The aim is to find the pressure at which Si7Ge (Amm2) has a lattice parameter b of 7.651 Å, to within 0.008 Å. Calculations use PET-OMAD-S in UPET 0.3.1. Calculations can be done at 0, 1.5, 3, 4.5 and 6 GPa only, which sets the resolution of the answer.

Starting from 0 GPa, the calculation returns 7.719 Å. The value so far is too high. Since pressure usually shortens the lattice parameters, the next run moves to 3 GPa. It gives 7.635 Å.

Since the target falls between the values at 0 GPa and 3 GPa, the next run is at 1.5 GPa. The result is 7.675 Å. No setting meets the tolerance. The target of 7.651 Å lies between the results for 1.5 GPa and 3 GPa, which are neighbouring settings, but neither is close enough. The nearer one is 3 GPa, with 7.635 Å. A straight line between the two results reaches the target at about 2.4 GPa.